Screening crystals that contain cadmium for a given shear modulus

This search runs through 10 crystals that contain cadmium one at a time, calculating the shear modulus with SevenNet-l3i5+D3(BJ) in SevenNet 0.13.0, until one gives 9.1 GPa within 2.0 GPa.

Known values of the formation energy, from previous calculations, for all candidates:

| candidate | formation energy (eV/atom) |
|---|---|
| Cd3Br4F2 (I4/mmm) | -1.278 |
| CdSnO3 (R32) | -1.469 |
| Zn2Cd5HgSe8 (P3m1) | -0.510 |
| Mg3CdO4 (P-43m) | -2.245 |
| Mg4Cd3Se3S4 (R3m) | -1.042 |
| MgCdGe2O6 (R3) | -1.853 |
| NaLi5CdBr8 (Immm) | -1.614 |
| CdAg2GeSe4 (I-42m) | -0.243 |
| CdPb2I6 (P3m1) | -0.895 |
| Cd4SiGeO8 (P2/m) | -1.540 |

The choice of the next candidate follows a trend from earlier results for crystals that contain cadmium: where the formation energy is higher, the shear modulus is mostly lower.

For Mg3CdO4, the first candidate, the shear modulus is 34.5 GPa. Too high. A crystal with a higher formation energy is chosen, Cd4SiGeO8 (-1.540 eV/atom), and gives 54.6 GPa. The result for Cd4SiGeO8 runs against the expected trend. The formation energy does not fully determine the outcome. Further candidates follow. Since the value is above the target, the search moves to a higher formation energy. CdAg2GeSe4, at -0.243 eV/atom, yields 9.0 GPa. This matches 9.1 GPa within the tolerance. The search ends here.